At what biaxial strain in the (100) plane does the minimum direct gap of Sr2TiSnO6 (I4/m) reach 3.13 eV, to within 0.01 eV? We answer this with calculations using LDA in GPAW. Before these calculations were made, each structure was relaxed using PBEsol. Runs are available at -1.5, -1, -0.5 and 0 % only, so the answer must be sought among these settings.

A first calculation at 0 % yields 3.04 eV.

With the first run made at a limit of the range and its value too low, settings on only one side are left for consideration. -1 % is selected next. The result is 3.13 eV.

This lies within the tolerance, so we are finished after two runs.